### Among crystals of space group I4mm, a crystal with the wanted Debye temperature

Which of 11 crystals of space group I4mm has a Debye temperature of 608.9 K, within 10.0 K? The Debye temperature is calculated with SevenNet-l3i5 in SevenNet, one candidate at a time. For each candidate, the volume per atom is already known from earlier calculations and is given below.

<table>
<tr><th>candidate</th><th>volume per atom (Å³)</th></tr>
<tr><td>NbVMo</td><td>15.689</td></tr>
<tr><td>HfTi2CN2</td><td>10.668</td></tr>
<tr><td>Zr4Ti4CdAg3</td><td>19.655</td></tr>
<tr><td>Fe4Ni3</td><td>11.384</td></tr>
<tr><td>CoNiMoSi6</td><td>14.027</td></tr>
<tr><td>Nb2VCN2</td><td>10.538</td></tr>
<tr><td>ZrHfTiN3</td><td>11.317</td></tr>
<tr><td>Fe2Si3Ge</td><td>12.991</td></tr>
<tr><td>TaNbCrC3</td><td>10.694</td></tr>
<tr><td>Fe2SiGe3</td><td>14.002</td></tr>
<tr><td>TaNb2CN2</td><td>11.155</td></tr>
</table>

Since earlier results for crystals of space group I4mm show that those with a larger volume per atom mostly have a lower Debye temperature, the volume per atom of each candidate offered a guide to where its Debye temperature would lie.

The first candidate is ZrHfTiN3, and its Debye temperature comes out as 553.8 K. The result is too low. Turning to a smaller volume per atom, the next candidate is Nb2VCN2 (10.538 Å³), which gives 605.7 K. This crystal is the one that was looked for, and the search ends after two runs.